The task here is to pick out, from 10 crystals that contain phosphorus, one with a shear modulus of 48.4 GPa to within 2.0 GPa. The shear modulus is calculated one crystal after another, using PET-MAD-S 1.6 in UPET 0.3.1. Here is the volume per atom for each candidate, taken from earlier calculations.

```
candidate,structure,volume per atom (Å³)
GaIn4Sb3P2,Cm,29.71
CuPSe,Pnma,19.36
AlIn2As2P,Cm,25.54
Al4Bi2SbP,I-42m,28.18
TaAsP,Cm,16.98
AlGa4P5,Imm2,20.29
Zn3Sn2PbAs5P,I2_12_12_1,25.29
Ta3NbAs3P,C2,16.98
Al2PN,Pmc2_1,14.80
Ga3Bi2P,Imm2,27.63
```

For crystals that contain phosphorus, previous results show the shear modulus is mostly lower where the volume per atom is larger. We use this to pick the next candidate.

The first run is for TaAsP: 88.2 GPa. That's too high, so next is a crystal with a larger volume per atom: Zn3Sn2PbAs5P, at 25.29 Å³. It gives 31.9 GPa. That's too low, so next is a crystal with a smaller volume per atom: AlGa4P5, at 20.29 Å³. It gives 48.9 GPa. That matches the target of 48.4 GPa, and the search is done after three runs.